The aim is the share of Sn replaced by Ge that brings the volume per atom of SnC (wurtzite) to 13.537 Å³, within 0.200 Å³. Calculations with PET-OMAD-S+D3(BJ) in UPET answer this. Runs exist for 0, 16.7, 50, 83.3 and 100 % and for no other setting.

At 100 %, the first run yields 11.680 Å³. The first run, at the limit of the available settings, gave too low a value. Only the settings on one side are left, and 50 % is tried next: 13.531 Å³. This is within tolerance of the target, and the search ends.